# Which share of Se replaced by S gives ThSe3 (P2_1/m) the wanted lattice parameter c

I looked for the share of Se replaced by S that brings the lattice parameter c of ThSe3 (P2_1/m) to 9.5716 Å, within 0.0200 Å, using r2SCAN+D3(BJ) in the unnamed code and trying one setting after another. The settings open to us are 0, 33.3, 50, 83.3 and 100 %, and no other values can be run.

My starting point was 100 %, and the result there was 9.0831 Å. With the first run at the very end of the range and its value too low, there was just one direction left to go. 50 % came next and gave 9.4396 Å. On a straight line through the previous two points the target falls at about 31 %. Taking the nearest setting, 33.3 %, gave 9.5710 Å. Since this lies within the tolerance, the search was complete after three runs.